**Search among crystals of three elements for a given mean nearest-neighbour distance**

Candidates are drawn from 8 crystals of three elements, and for each in turn the mean nearest-neighbour distance is calculated with PBEsol in the unnamed plane-wave code. The aim is a value of 2.7458 Å, within 0.0300 Å.

The known mean atomic masses of the candidates are as follows.

```
candidate          mean atomic mass (u)
Ti3NbC4 (Pm-3m)                    35.6
RhIrW6 (Pm-3)                     174.8
Be4SO3 (P-43m)                     14.5
Si2GeSn (Fmm2)                     61.9
AgPbAs (P4_2/mmc)                 130.0
Cs2HfI6 (Fm-3m)                   134.0
SrTe2O6 (Cmcm)                     48.8
SrHf3O6 (P4/mmm)                   71.9
```

In earlier results for crystals of three elements, those with a higher mean atomic mass have mostly shown a larger mean nearest-neighbour distance. The search makes use of this.

The first candidate is Si2GeSn, with a mean nearest-neighbour distance of 2.4448 Å. With the result below the target, AgPbAs follows, having a mean atomic mass of 130.0 u, which is higher. Its result is 2.6216 Å. The value lies below the target, so Cs2HfI6, whose mean atomic mass of 134.0 u is higher, is calculated next, giving 3.1052 Å. The mean atomic mass of the wanted crystal should lie between 130.0 u and 134.0 u, on the evidence of the results so far and the rule behind the search. No untried candidate is to be found there, so the search stopped after three runs. The nearest result was 2.6216 Å, for AgPbAs.